For Zn4SeS3 (Pmm2), the share of Zn replaced by Mg is sought that gives a density of 4.5 g/cm³ to within 0.1 g/cm³. Each setting is evaluated with r2SCAN in VASP. Runs can be carried out at 0, 25, 50 and 75 %, and at no other settings.

For the first run, at 25 %, the value obtained is 3.9 g/cm³. This is below the target, and a single run does not show in which direction to move, so a second run is made at 0 %. It gives 4.5 g/cm³. This lies within the tolerance, and the search ends.